The question is simple to state: what share of Se replaced by S gives B2SeC (single layer) a band gap of 1.27 eV, to within 0.04 eV? Calculations with PBEsol in GPAW provide the answer. For this question, I am limited to 0, 33.3, 66.7 and 100 %.

At 33.3 % the calculation gives 0.84 eV. That is too low, and a single run does not tell me which way to go, so I make a second run at 66.7 %. It gives 1.11 eV. A straight line through the last two runs reaches the target at about 86 %. The nearest setting available is 100 %, which gives 1.28 eV. This result lies within the tolerance of the target value, so no further run is needed.